The task is to find the strain along [1-100] under uniaxial stress at which Ga5AsP4 (R3m) has a transverse strain of -0.34 %, within 0.04 %. I use SevenNet-l3i5 in SevenNet for the calculations. You can choose among -1.6, -0.8, +0.8 and +1.6 %, since these are the settings at which runs can be done.

I begin with +1.6 %, which yields -0.42 %. The value so far is too low. Since a crystal that is stretched in one direction usually shrinks across it, I know which side to search on, and I try -0.8 % next. It gives 0.21 %. The target lies between the results at -0.8 % and +1.6 %, so I try +0.8 %, which lies between them. It gives -0.21 %. The target of -0.34 % falls between the results of the neighbouring settings +0.8 % and +1.6 %, and neither lies within the tolerance. So I end without a match and note +1.6 % as the closest, with -0.42 %. Drawing a straight line between the two results, I estimate about +1.30 %.